We want the biaxial strain in the (001) plane that brings the density of TiRu3O8 (P2/m) to 6.63 g/cm³, allowing 0.01 g/cm³ either way. Calculations with GFN1-xTB in tblite settle this. Calculations are only available at the following settings: -3, -2, -1 and 0 %.

At 0 %, the first run gives 6.50 g/cm³.

The value so far is too low. Since stretching a crystal usually lowers its density, the next setting to try is −1 %, which gave 6.56 g/cm³.

A straight line through the last two runs reaches the target at about −2.2 %. The nearest available setting is −2 %, which gives 6.62 g/cm³.

That is within the tolerance, so the search stops here.